At which strain along [001] under uniaxial stress does the density of HfTa4C5 (Immm) come to 13.984 g/cm³, within 0.007 g/cm³? We answer this with PBE calculations in GPAW. The workflow supports runs at -1, -0.5, 0, +0.5 and +1 % and at no other settings.

The starting point is -1 %, with a result of 14.018 g/cm³. The value so far is too high. Since stretching a crystal usually lowers its density, the next setting to try is 0 %, which gave 13.943 g/cm³. A straight line through the last two runs reaches the target at about -0.55 %. The nearest available setting is -0.5 %, which gives 13.980 g/cm³. That is within the tolerance, so the search stops here.